### Biaxial strain in the (010) plane needed for a chosen mean nearest-neighbour distance in Ti2W3 (Fmmm)

The mean nearest-neighbour distance of Ti2W3 (Fmmm) should come to 2.688 Å, give or take 0.003 Å. We vary the biaxial strain in the (010) plane and compute the mean nearest-neighbour distance with PBE+D3(BJ) in the unnamed code. The available settings are -2.25, -1.5, -0.75 and 0 %. No other settings can be run.

First run: 0 %, giving 2.709 Å.

So far the result is too high. We know that stretching a crystal usually moves its atoms apart. This points to -0.75 %, which gives 2.689 Å.

This is within the tolerance, so the search ends.